The aim is to find the shear strain between [11-20] and [1-100] at which the mean nearest-neighbour distance of MgPd4O8 (R-3m) reaches 1.9965 Å, within 0.0006 Å. This is determined from r2SCAN calculations in the unnamed plane-wave code. Results can be obtained for 0, +1.2, +2.4 and +3.6 %, and for no setting in between or beyond.

A first run at +3.6 % yields 1.9939 Å. Starting from an extreme setting gave a value that is too low. That leaves settings on one side only, and the next run, with +1.2 %, gives 1.9967 Å.

This meets the target within the tolerance. The search ends after two runs. The exact target of 1.9965 Å lies at about +1.37 % when interpolated between the runs.